The aim is to identify, among 14 crystals that contain hafnium, one with a volume per atom of 11.62 Å³ within 0.50 Å³. The candidates are calculated one after the other with PBE+rVV10L in VASP 6.6.1. The table below lists the known mean atomic mass of each candidate.

| candidate | structure | mean atomic mass (u) |
|---|---|---|
| Hf3Ge4Sn | P-43m | 118.09 |
| HfRu2N3 | P-3m1 | 70.44 |
| HfTiPb2O6 | P4/mmm | 73.68 |
| HfVMnOs | F-43m | 118.65 |
| HfTi | Cmmm | 113.18 |
| HfO2 | P2_1/c | 70.16 |
| Hf2Au | I4/mmm | 184.65 |
| HfTiSe4 | Imma | 90.37 |
| ZrHfSiGeO8 | I-4m2 | 41.54 |
| HfVSe4 | P4/mmm | 90.89 |
| HfPbO3 | P4mm | 86.74 |
| HfTa | Cmmm | 179.72 |
| ZrHfC2 | P4/mmm | 73.43 |
| HfWO4 | P4/mmm | 71.05 |

Among crystals that contain hafnium, earlier results indicate that the volume per atom is mostly larger where the mean atomic mass is higher. The candidates are selected with this in mind.

The calculation is first performed for ZrHfC2, yielding a volume per atom of 12.73 Å³.

A crystal with a lower mean atomic mass is needed because the last value is too high. The choice falls on HfO2 (mean atomic mass 70.16 u), which gives 11.56 Å³.

Since this value lies within the tolerance, the crystal is identified as the one that was sought, two runs having been made in all.